At which pressure does Al2GaAs2P (P3m1) have a volume per atom of 21.826 Å³, within 0.030 Å³? To be answered by r2SCAN calculations in GPAW. Runs are available only at 0, 0.5, 1 and 2 GPa.

Initial setting 0 GPa, result 22.112 Å³. Value so far is too high. Since pressure lowers the volume per atom, the next setting is 1 GPa, which gives 21.846 Å³. The result is close enough to 21.826 Å³. Search ends.